# Finding the biaxial strain in the (001) plane that gives Si3Ge (P-4m2) a target maximum zone-centre phonon frequency without LO shift

We want the maximum zone-centre phonon frequency without LO shift of Si3Ge (P-4m2) to come to 503.84 cm⁻¹, give or take 0.90 cm⁻¹, and we look for the biaxial strain in the (001) plane that does this. Each run is a PBEsol calculation in GPAW. Keep in mind that runs are possible only at -4.5, -3, -1.5 and 0 %.

Our first calculation is at -1.5 %. It gives 495.14 cm⁻¹. Too low. With only one point we do not yet know which way to move, so we run at -4.5 % and get 503.83 cm⁻¹. With this, we are within the tolerance of the target, and no further runs are needed.